## Screening crystals that contain platinum by longitudinal speed of sound

This search goes through 11 crystals that contain platinum to find one with a longitudinal speed of sound of 4.2 km/s within 0.1 km/s. Candidates are calculated one by one using SevenNet-0 in SevenNet. Here are the volumes per atom of the candidates, all from earlier calculations.

```
candidate    structure  volume per atom (Å³)
YbPd3Pt2          Cmmm                 18.26
Co3NiPt           P3m1                 12.99
Co2NiPtSi4          Pm                 12.72
PdPtTeSe          Pmm2                 24.45
PdPt            P4/mmm                 15.56
CoNi2Pt           Pmmm                 12.14
CoPdPt            P3m1                 14.10
TiPt3       Cu3Au type                 15.44
PdPtSi2         Pmn2_1                 15.24
NbV5Pt2          P-4m2                 14.69
Pt3IrSi3Ge          Pm                 15.57
```

Within crystals that contain platinum, earlier results link the two properties. Crystals with a larger volume per atom mostly have a lower longitudinal speed of sound, and we pick the next candidate with this in mind. For PdPtSi2, the first crystal we try, the result is 4.4 km/s. The value is above the target, so we go to a larger volume per atom. PdPt, with 15.56 Å³, gives 3.9 km/s. Since the result is too low, the next candidate should have a smaller volume per atom. We take TiPt3 (15.44 Å³) and get 4.3 km/s. With this result, the crystal we were after has been found.